A target maximum atomic spin moment among crystals that contain oxygen

A maximum atomic spin moment of 2.8 μB, within 0.1 μB, is wanted from one of 11 crystals that contain oxygen. Calculations with PBE in CP2K 2026.2 test the candidates one after another. The geometries come from an earlier relaxation with PBEsol.

The density of states near the Fermi level of every candidate is known from earlier calculations. The table lists them.

```
candidate,structure,DOS within 0.2 eV of the Fermi level (states/eV per atom)
VAl2BiO6,R3,0.5
LaFeAsO,P4/nmm,0.5
NiAgO2,R-3m,0.5
LaMnO3,cubic perovskite,0.2
VO2,P4_2/mnm,0.5
Co2TeO,P3m1,0.6
Sr2NbRuO6,C2/m,0.3
CaFeO2,P4/mmm,0.4
MnGa2SnO6,P-6m2,0.2
TiOF,R-3m,0.7
La2CrNiO6,R-3,1.1
```

In crystals that contain oxygen, a higher density of states near the Fermi level tends to come with a smaller maximum atomic spin moment. Earlier results show this, and it steers the next pick.

The first candidate is La2CrNiO6. Its maximum atomic spin moment comes out as 0.0 μB.

Since the value is too low, the next candidate has a lower density of states near the Fermi level. That is Co2TeO, with 0.6 states/eV per atom. Its result is 2.2 μB.

This lies below the target. We move to a lower density of states near the Fermi level and pick VAl2BiO6 (0.5 states/eV per atom). It gives 2.1 μB.

With VAl2BiO6, the value moved away from the target. So the density of states near the Fermi level does not settle the result by itself. We keep searching. Since the value is too low, the next candidate has a lower density of states near the Fermi level. That is CaFeO2, with 0.4 states/eV per atom. Its result is 2.8 μB.

That matches the target of 2.8 μB. The search ends here.